Finding the biaxial strain in the (001) plane that gives Al3InN4 (Pm) a desired density

Calculations with PET-OMat-S in UPET are used to determine the biaxial strain in the (001) plane at which Al3InN4 (Pm) reaches a density of 4.29 g/cm³, allowing a deviation of 0.02 g/cm³. Calculations are available only at 0, +1.5, +3 and +4.5 %, so the answer can be given only in terms of these settings.

The first setting tried is 0 %, which gives 4.41 g/cm³. The value obtained so far is too high, and since stretching a crystal usually lowers its density, the next run was placed at +1.5 %, which gave 4.32 g/cm³. The change went the right way without going far enough, so a run further along, at +3 %, follows. It gives 4.23 g/cm³. The search ends without a setting that meets the tolerance. The target of 4.29 g/cm³ lies between the results at the neighbouring settings +1.5 % and +3 %, yet neither comes close enough, the nearer being +1.5 % with 4.32 g/cm³. A straight line between the two results would reach the target at about +2.0 %.